Suppose we need the volume per atom of MnFeNi3Pd3 (P-4m2) to be 12.99 Å³, within 0.01 Å³. Calculations with PET-OMat-S in UPET tell us which biaxial strain in the (001) plane achieves this. Calculations are available only at the following settings: -1, -0.5, 0, +0.5 and +1 %.

We begin at 0 % and obtain 13.11 Å³. With the result too high, we can rely on a simple physical fact: stretching a crystal usually gives it more volume. The setting that this suggests next is -1 %, and it gives 12.99 Å³. Since this agrees with 12.99 Å³ within the tolerance, the search is complete after two runs.